Finding the pressure that gives AlNi3 (Cu3Au type) the wanted change in volume per atom

Task: find the pressure at which the change in volume per atom of AlNi3 (Cu3Au type) reaches -1.951 %, within 0.200 %. We answer this with PBEsol calculations in Quantum ESPRESSO. The available settings are 4, 8, 12 and 16 GPa. No other values can be used.

The first run is at 16 GPa. It gives -6.642 %. The first run used the setting at one end of the range, and its value is too low. Only settings on one side are left. The next run uses 8 GPa. It gives -3.643 %.

A linear estimate from the last two runs gives about 3.5 GPa. The nearest setting available is 4 GPa. There we get -1.980 %. The result is within the tolerance. The search is done.